A formation energy of −1.063 eV/atom, to within 0.050 eV/atom, is sought among 13 crystals that contain zirconium. Each candidate in turn is calculated with PBEsol in the unnamed code.

For each candidate, the mean nearest-neighbour distance is already known from previous calculations and is tabulated below.

```json
[
  {"candidate": "Zr2Nb3Si2N3 (Cm)", "mean nearest-neighbour distance (Å)": 2.23},
  {"candidate": "Zr2Hf2SnS10 (R-3m)", "mean nearest-neighbour distance (Å)": 2.58},
  {"candidate": "ZrTi2WN2 (Amm2)", "mean nearest-neighbour distance (Å)": 2.06},
  {"candidate": "ZrNbSi2 (R-3m)", "mean nearest-neighbour distance (Å)": 2.59},
  {"candidate": "ZrNbMo2N4 (P2/m)", "mean nearest-neighbour distance (Å)": 2.18},
  {"candidate": "Zr2SiGe (Pmmm)", "mean nearest-neighbour distance (Å)": 2.74},
  {"candidate": "ZrTa5Si3C3 (Cm)", "mean nearest-neighbour distance (Å)": 2.26},
  {"candidate": "ZrHf2TiSi4 (Pm)", "mean nearest-neighbour distance (Å)": 2.55},
  {"candidate": "ScZrAg5Hg (Amm2)", "mean nearest-neighbour distance (Å)": 2.91},
  {"candidate": "Zr3O2 (R-3c)", "mean nearest-neighbour distance (Å)": 2.24},
  {"candidate": "ZrHfN2 (P-6m2)", "mean nearest-neighbour distance (Å)": 2.26},
  {"candidate": "Zr6ZnSb2 (P-62m)", "mean nearest-neighbour distance (Å)": 2.84},
  {"candidate": "La3ZrO (Pm-3m)", "mean nearest-neighbour distance (Å)": 2.71}
]
```

Earlier results for crystals that contain zirconium show that those with a larger mean nearest-neighbour distance mostly have a higher formation energy. This trend, which holds for crystals that contain zirconium, guides the choice of candidates. The first calculation, for ZrTi2WN2, yields −1.135 eV/atom. This is too low, so the next candidate has a larger mean nearest-neighbour distance: Zr2Nb3Si2N3, with 2.23 Å. It gives −1.025 eV/atom. This is the crystal sought, as its value is close enough to −1.063 eV/atom.